This section determines the strain along [0001] under uniaxial stress at which NaLiNbSbS6 (R3) has a mean nearest-neighbour distance of 2.4946 Å, to within 0.0006 Å, using PBE calculations in VASP. Only a fixed set of settings could be run, namely 0, +1.5, +3 and +4.5 %.

At +4.5 %, the first calculation yielded 2.4982 Å. It is known that stretching a crystal usually moves its atoms apart. Because the current value was too high, this pointed to +3 % as the next setting, and the run there gave 2.4943 Å. With this value inside the tolerance, I ended the search, having made two runs.